# Progress report: searching crystals that contain indium for a chosen band gap

The question is which of 12 crystals that contain indium has a band gap of 1.12 eV, within 0.09 eV. We calculate the band gap with HSE06@PBE in GPAW, one candidate at a time. Before these calculations, the structures had already been relaxed with r2SCAN.

Below is the mean atomic mass of each candidate, which is available before any of the new calculations.

<table>
<tr><th>candidate</th><th>mean atomic mass (u)</th></tr>
<tr><td>AlInCdTe2S2 (C2)</td><td>81.93</td></tr>
<tr><td>Ga3InAs2P2 (Cm)</td><td>66.97</td></tr>
<tr><td>InTlSe2 (I4/mcm)</td><td>119.29</td></tr>
<tr><td>InSbO4 (P3_121)</td><td>50.10</td></tr>
<tr><td>Al3In3As5P (Cm)</td><td>69.25</td></tr>
<tr><td>Al5InSb2As4 (Pm)</td><td>66.08</td></tr>
<tr><td>Al3InAg4Te8 (C2)</td><td>103.00</td></tr>
<tr><td>AlGaIn2S6 (P1)</td><td>51.87</td></tr>
<tr><td>AlIn3P4 (Pm)</td><td>61.92</td></tr>
<tr><td>Al2InSbAs2 (Imm2)</td><td>73.40</td></tr>
<tr><td>Y2AlInO6 (R3)</td><td>41.56</td></tr>
<tr><td>GaInAsP (Cm)</td><td>72.61</td></tr>
</table>

We let earlier results guide the search. For crystals that contain indium, those with a higher mean atomic mass have mostly shown a smaller band gap.

1. Our first calculation was for AlInCdTe2S2. Its band gap is 1.87 eV.
2. The result is above the target, which points to a crystal with a higher mean atomic mass. Next is Al3InAg4Te8 (103.00 u), giving 1.64 eV.
3. Too high. We therefore moved to a higher mean atomic mass and took InTlSe2, with 119.29 u. It yields 1.12 eV.

The target is reached by InTlSe2, at 1.12 eV. In total the search took three runs.